The runs below search for the biaxial strain in the (001) plane that gives SiGeN2O (Cm) a band gap of 3.683 eV, allowing 0.010 eV either way. They were done with PBE in the unnamed code. The settings covered by the runs are -1.5, -1, -0.5 and 0 %. No other settings can be checked with this data.

The search starts at -0.5 %, where the result is 3.618 eV. The value is below the target, and a single run does not show the direction to take. A second run at 0 % gives 3.550 eV. Following a straight line through the two most recent runs, the target would be met at roughly -0.98 %. At -1 %, the nearest setting, the result is 3.684 eV. This is within the tolerance, and the search ends after three runs.